# Selecting from point defects in crystals that contain phosphorus by substitution energy

We search 8 point defects in crystals that contain phosphorus for one with a substitution energy of 0.494 eV to within 0.090 eV. Candidates are calculated one after another using r2SCAN+SOC in the unnamed plane-wave code.

As a starting point, the table below gives the distance to the site's neighbours of each candidate, taken from earlier calculations.

```
candidate	crystal structure	defect	mean distance to neighbours (Å)
Sc7P3	P6_3mc	Nb-doped, cell of 40 atoms	2.6541
Zn2Si2As3P	C2	Te-doped, cell of 32 atoms	2.6252
CdP2	Pna2_1	Pb-doped, cell of 24 atoms	2.5896
TaP	I4_1md	Hf-doped, cell of 36 atoms	2.5686
Pd5SnP	P4/mmm	Ge-doped, cell of 28 atoms	2.8031
CuAg2PSe4	I-4	Si-doped, cell of 40 atoms	2.2903
LiNi2P2	I4/mmm	Al-doped, cell of 25 atoms	2.8872
YP5	P2_1/m	Hf-doped, cell of 36 atoms	2.8351
```

Among point defects in crystals that contain phosphorus, a larger distance to the site's neighbours has mostly gone together with a higher substitution energy in earlier results, and the choice of candidates is guided by this.

1. For Al-doped LiNi2P2, the first candidate, the substitution energy comes out as 1.771 eV.
2. Because this is too high, the search moves to Nb-doped Sc7P3, a crystal with a smaller distance to the site's neighbours of 2.6541 Å. Its result is 0.181 eV.
3. The result lies below the target. Moving to a larger distance to the site's neighbours, we calculate Ge-doped Pd5SnP (distance to the site's neighbours 2.8031 Å) and find 0.692 eV.

For the wanted crystal, the guiding rule and the computed results point to a distance to the site's neighbours in the range from 2.6541 Å to 2.8031 Å. None of the candidates not yet tried lies within that range, and so the search stops after the three runs. The nearest value we obtained was 0.692 eV, for Ge-doped Pd5SnP.